Calculations with PBEsol in VASP 6.6.1 were used to find at which biaxial strain in the (001) plane the density of Si3GeO8 (P2/m) came to 4.78 g/cm³, within 0.01 g/cm³. No runs were possible at settings other than 0, +1, +2 and +3 %.

The first calculation was done at +1 % and gave 4.73 g/cm³.

The value so far was too low. Since stretching a crystal usually lowers its density, the next run used 0 %, which gave 4.78 g/cm³.

This met the target within the tolerance. In all, two runs were made.